Which of 9 crystals that contain lead has a minimum direct gap of 0.80 eV, within 0.10 eV? I calculated the minimum direct gap with LDA in GPAW 26.7.0, one candidate at a time. Before these calculations, I had relaxed the crystal structures with r2SCAN.

Each candidate's mean atomic mass was available before the search:

```
candidate          structure  mean atomic mass (u)
HfTi2Pb3O9                Pm                  69.3
CdPbS2                  P3m1                  95.9
CaPbO3                I4/mcm                  59.1
PbZrO3      cubic perovskite                  69.3
Ca3PbF8                Pm-3m                  40.0
Al2SnPbO6              I-42m                  47.6
ZrAl2PbO6             P4/mmm                  44.8
CdPbTeS                  R3m                 119.8
Al2PbB2O7                R32                  32.9
```

Among crystals that contain lead, earlier results suggest that a higher mean atomic mass mostly goes with a smaller minimum direct gap. That gave me a way to choose.

First up is PbZrO3, with a minimum direct gap of 2.31 eV. The value is too high, so the next candidate has a higher mean atomic mass: CdPbS2, at 95.9 u, giving 1.72 eV. That is too high, so next comes a crystal with a higher mean atomic mass: CdPbTeS, with 119.8 u. It gives 0.76 eV. With this, the search is over: this crystal is the one I was after.